# The elastic constant C13 of crystals of the CdI2 type and the search for a match

The task is to find which of 8 crystals of the CdI2 type has an elastic constant C13 of 9.06 GPa, give or take 2.00 GPa. Each candidate is calculated in turn with LDA, using SIESTA 5.4.2.

Here is the formation energy for each candidate, as found in earlier calculations.

| candidate | formation energy (eV/atom) |
|---|---|
| WS2 | -0.814 |
| HfTe2 | -0.821 |
| MgI2 | -1.517 |
| NaGe2 | -0.050 |
| MgCl2 | -2.159 |
| PtSe2 | -0.366 |
| MgBr2 | -1.888 |
| PtTe2 | -0.324 |

For crystals of the CdI2 type, earlier results suggest a useful rule: where the formation energy is higher, the elastic constant C13 is mostly higher too. This helps decide which candidate to try.

The calculation for NaGe2, the first candidate, gives 19.47 GPa.

To bring the value down toward the target, we take PtTe2, with a lower formation energy of -0.324 eV/atom. Its result is 50.17 GPa.

Contrary to what the formation energy suggested, PtTe2 takes the result further from the target. The rule of thumb has its limits, and we carry on. To bring the value down toward the target, we take MgBr2, with a lower formation energy of -1.888 eV/atom. Its result is 10.91 GPa.

With this, the target of 9.06 GPa is met within the tolerance, and the search among the crystals is over.